Data for crystals of space group P6_3mc: locating a given band gap

This section records a search among 14 crystals of space group P6_3mc for one with a band gap of 7.35 eV, with a tolerance of 0.20 eV. Candidates are calculated one after another with r2SCAN using the unnamed code.

The table below gives the known mean atomic mass of each candidate.

```
candidate  mean atomic mass (u)
LaN                        76.5
AlN                        20.5
LiGeN                      31.2
LiBH4                       3.6
H4NF                        6.2
CoO                        37.5
CdSe                       95.7
LiF                        13.0
PbI2                      153.7
ZnO                        40.7
ZnS                        48.7
ScAlCO                     25.0
MgSe                       51.6
BN                         12.4
```

Earlier results for crystals of space group P6_3mc show that those with a higher mean atomic mass mostly have a smaller band gap. This trend, which holds for crystals of space group P6_3mc, guides the choice of candidates. First, BN is calculated, giving a band gap of 6.08 eV. Since the result falls short of the target, LiBH4 is chosen next for its lower mean atomic mass of 3.6 u. Its value is 7.31 eV. This is the crystal sought, as its value is close enough to 7.35 eV.